Here is how I looked for the pressure that brings the mean nearest-neighbour distance of ScInO3 (R3c) to 2.0569 Å, within 0.0030 Å. All runs used PBEsol in VASP 6.6.1. Keep in mind that the calculations can only be done at 0, 5, 10, 15 and 20 GPa.

Starting at 0 GPa, the calculation gave 2.0744 Å. With the current value too high, and given that pressure usually brings the atoms closer together, the sensible next step was 5 GPa. It produced 2.0561 Å. Since that falls inside the tolerance, no further runs were needed. In total it took two runs.